Among 13 crystals that contain aluminium, a maximum zone-centre phonon frequency without LO shift of 685.62 cm⁻¹, within 10.00 cm⁻¹, is sought. Each candidate is calculated in turn with MACE-MPA-0 in MACE 0.3.16. The mean nearest-neighbour distance of each candidate, known from earlier calculations, is listed below.

```
candidate	structure	mean nearest-neighbour distance (Å)
Al8AsP7	R3	2.34
La2AlNiO6	C2/m	2.00
Al5CoPt	Cm	2.54
Al6CuRu2	C2/m	2.58
Al2Ru	Fddd	2.58
Al2CoRu	I4/mmm	2.54
AlCuIr	Pmmm	2.46
YSc6AlN8	Pmm2	2.22
ScAlGa2N4	R3m	2.12
Zr3Al3Cu2Rh	P-62m	2.63
Al8CoCu2Pt	C222	2.52
TiAl2Cu	P4/mmm	2.72
TiNbAl3Co3	R-3m	2.64
```

For crystals that contain aluminium, earlier results link a larger mean nearest-neighbour distance to a lower maximum zone-centre phonon frequency without LO shift in most cases. The choice follows this rule. The first candidate is YSc6AlN8, with a maximum zone-centre phonon frequency without LO shift of 641.04 cm⁻¹. The value falls short of the target, so the next candidate has a smaller mean nearest-neighbour distance. ScAlGa2N4, at 2.12 Å, gives 684.13 cm⁻¹. The result is within the tolerance. This crystal is the one sought, found after two runs.